For SiO2 (rutile), we search for the share of Si replaced by Hf that brings the volume per atom to 7.597 Å³, accepting any result within 0.200 Å³. All runs use LDA in VASP. Runs are available at 0, 25, 50, 75 and 100 % and at no other settings.

We begin at 75 % and obtain 10.944 Å³. That is above the target. To learn which way to go we need a second point, and at 25 % the result is 8.863 Å³. The change was in the right direction but too small. Going further, to 0 %, gives 7.716 Å³. That meets the target: at 0 % the result is 7.716 Å³, found after three runs.

Below is a summary of all runs described in this section, in the order in which they were carried out.

| share replaced (%) | volume per atom (Å³) |
|---|---|
| 75 | 10.944 |
| 25 | 8.863 |
| 0 | 7.716 |